From 13 crystals that contain tantalum, a crystal with a band gap of 3.983 eV, within 0.200 eV, was sought. Each candidate was calculated individually with SCAN in GPAW 26.7.0. Prior to these calculations, the structures were relaxed with PBE.

Known values of the mean atomic mass for all candidates were as follows.

```
candidate	structure	mean atomic mass (u)
TaSi2C3	P3m1	45.53
TaGe2	P6_222	108.74
TaNbMo2	P2/m	116.44
NaLiTaNbO6	C2	39.98
Ta2NbSi6	C222	69.26
Na2TaNbO6	C2	41.58
Ta3AlCo8	C2/m	86.77
LiTaO3	R3c	47.18
Ta6GaPb	Pm-3	170.33
LaTaO4	P-4m2	63.98
Li2TaNbO6	R3	38.37
Sr2TaAlO6	P4/mmm	47.92
LuTaO4	Cmmm	69.99
```

Earlier results for crystals that contain tantalum had shown a tendency for those with a higher mean atomic mass to have a smaller band gap, and the search made use of this.

Starting with TaNbMo2, we obtained 0.000 eV.

Since the value fell short of the target, the next candidate had a lower mean atomic mass. This was Li2TaNbO6 (38.37 u), which gave 3.993 eV.

This value agreed with the target of 3.983 eV within the tolerance, and the crystal was taken as the one sought.